Calculations with r2SCAN in the unnamed code were used to find the share of Si replaced by Pb at which the density of Si3Ge3SnC (Amm2) came to 6.657 g/cm³, to within 0.100 g/cm³. Runs were available for 0, 33.3, 66.7 and 100 %, and only for these.

The first run, at 33.3 %, gave 5.724 g/cm³. The first value fell short of the target, and a second run at 0 % was needed to find the direction. It gave 4.539 g/cm³. Taking a straight line through the previous two runs, the target lay at about 60 %. 66.7 % was the nearest setting available and gave 6.648 g/cm³. This lay close enough to 6.657 g/cm³, and the search was ended after three runs.

The following table records every run in the order it was made.

| share replaced (%) | density (g/cm³) |
|---|---|
| 33.3 | 5.724 |
| 0 | 4.539 |
| 66.7 | 6.648 |